Setting the mean nearest-neighbour distance of Mn2TeS (P-6m2) by varying the shear strain between [11-20] and [0001]

We ask at which shear strain between [11-20] and [0001] the mean nearest-neighbour distance of Mn2TeS (P-6m2) reaches 2.5701 Å, within 0.0020 Å. We answer this with PET-OMat-S calculations in UPET. Calculations are available only at 0, +1.2, +2.4 and +3.6 %.

We start at 0 %. This gives 2.5959 Å.

At the edge of the available range, the first setting gives a value above the target. The search is thus restricted to one side. Setting +2.4 % is tried next and yields 2.5687 Å.

It matches 2.5701 Å within the tolerance. The search ends after two runs.

An interpolation between the runs places exactly 2.5701 Å near +2.28 %.